# Finding the biaxial strain in the (0001) plane that gives LiNbO2 (P6_3/mmc) a chosen minimum direct gap

The question is which biaxial strain in the (0001) plane brings the minimum direct gap of LiNbO2 (P6_3/mmc) to 1.67 eV, within 0.01 eV. Calculations with WC in FLEUR answer it. All crystal structures come from an earlier relaxation with PBEsol. The set of possible settings is limited to -1.5, -0.75, 0, +0.75 and +1.5 %.

Run one is at +0.75 %. It gives 1.62 eV. This undershoots the target. A second setting, −0.75 %, tests the direction. The result is 1.72 eV. Fitting a straight line to the last two points puts the target at about 0.00 %. The run at 0 %, the nearest option, gives 1.67 eV. The search is done. The setting 0 % gives 1.67 eV, which meets the target.

The runs are collected below. They are listed in the order they were carried out.

| strain (%) | minimum direct gap (eV) |
|---|---|
| 0.75 | 1.62 |
| −0.75 | 1.72 |
| 0 | 1.67 |